# Memo: pressure needed to reach a target mean nearest-neighbour distance for LiAl (Fd-3m)

The task is to locate the pressure at which LiAl (Fd-3m) reaches a mean nearest-neighbour distance of 2.610 Å, with a tolerance of 0.005 Å. Calculations were done with LDA in GPAW 26.7.0. Runs are available only at 0, 2.5, 5 and 7.5 GPa.

Starting at 0 GPa yields 2.710 Å. At this stage the value is too high. Given that pressure usually brings the atoms closer together, 5 GPa is the setting to try. It returns 2.638 Å. The next setting comes from a straight line through the last two runs, which hits the target at roughly 6.9 GPa. Nearest available is 7.5 GPa, with 2.610 Å. The result meets the target (2.610 Å) within tolerance. Search complete.

Below is the complete list of runs, kept in the order they were performed.

```
pressure (GPa)  mean nearest-neighbour distance (Å)
0                                             2.710
5                                             2.638
7.5                                           2.610
```